The aim here is to find the pressure at which Y2GaInS6 (P-6m2) attains a mean nearest-neighbour distance of 2.471 Å, to within 0.003 Å. The answer comes from calculations with r2SCAN, run in VASP 6.6.1. Calculations are available only at the following settings: 0, 1.5, 3, 4.5 and 6 GPa.

The first run, at 3 GPa, gives 2.500 Å. It is well established that pressure usually brings the atoms closer together. As the current result was too high, the setting 6 GPa was the sensible next choice, and it returned 2.473 Å. With this result inside the tolerance, the search is complete after two runs.